The target is a mean nearest-neighbour distance of 2.600 Å for InAs (zinc blende), within 0.002 Å. The setting to vary is biaxial strain in the (001) plane. Each run uses PBEsol+D3 in SIESTA. The settings at which a calculation may be performed are restricted to -4.5, -3, -1.5 and 0 %.

Start at 0 %. The result is 2.631 Å. So far the result was too high. It is known that stretching a crystal usually moves its atoms apart. That pointed to −1.5 % as the next setting. The run gave 2.620 Å. A straight line through the last two runs reaches the target at about −4.2 %. The nearest available setting is −4.5 %. It gives 2.599 Å. The value is close enough to the target. No further runs are needed.